### Which of the crystals that contain arsenic has the wanted heat capacity at 300 K

Among 9 crystals that contain arsenic, we looked for one with a heat capacity at 300 K of 17.92 J/(K·mol of atoms), within 0.20 J/(K·mol of atoms). The heat capacity at 300 K was calculated with PBEsol in VASP, candidate by candidate.

We started from earlier results. The table gives the mean nearest-neighbour distance for each candidate.

| candidate | mean nearest-neighbour distance (Å) |
|---|---|
| GaInAs2 (P-4m2) | 2.51 |
| B3SbAs2 (I-4m2) | 2.11 |
| Al4SbAs3 (I-42m) | 2.49 |
| KCdAs (P4/nmm) | 2.99 |
| Mg3As2 (C2/m) | 2.66 |
| Al2BAsP2 (I-4m2) | 2.23 |
| Ga3AsP2 (P3m1) | 2.37 |
| Ga2AsP (P3m1) | 2.38 |
| SrAs (P-62m) | 2.85 |

The choice followed earlier results for crystals that contain arsenic. In these, the heat capacity at 300 K was mostly higher where the mean nearest-neighbour distance was larger.

The first candidate was KCdAs. Its heat capacity at 300 K came out as 24.94 J/(K·mol of atoms).

The result was above the target. We chose B3SbAs2, whose mean nearest-neighbour distance was smaller at 2.11 Å. It gave 17.84 J/(K·mol of atoms).

This was the crystal we were looking for. The search stopped.